The task is to find the pressure that gives Sr2MgCu2Bi2O8 (I4/mmm) a volume per atom of 13.24 Å³, to within 0.04 Å³. The volume per atom is calculated with PBE+D3(BJ) in VASP. Calculations can be run only at the settings 0, 1.5, 3, 4.5 and 6 GPa.

A first calculation at 0 GPa gives 13.84 Å³. The value so far is too high. It is known that pressure lowers the volume per atom. The next setting is therefore 1.5 GPa, on the side this points to. It gives 13.62 Å³. A straight line through the last two runs reaches the target at about 4.1 GPa. The nearest available setting is 4.5 GPa, and it gives 13.24 Å³. This meets the target of 13.24 Å³ within the tolerance. The search stops after three runs.